# Finding the pressure that gives SeBr (Aea2) a chosen minimum direct gap

This search looks for the pressure that gives SeBr (Aea2) a minimum direct gap of 1.293 eV. The tolerance is 0.008 eV. Each run uses r2SCAN in GPAW 26.7.0. Relaxation of the structures was done first, with rev-vdW-DF2. Settings are fixed in advance. They are 0, 2, 4, 6 and 8 GPa, and runs are possible at these only.

A first calculation at 0 GPa gives 1.550 eV. Run one sat at the edge of the available settings. It came out too high. The remaining candidates all lie on one side. Next is 4 GPa. Its value is 1.312 eV. The target is still ahead in the same direction. The next setting is 6 GPa. It yields 1.292 eV. That is close enough to 1.293 eV. No further runs are needed.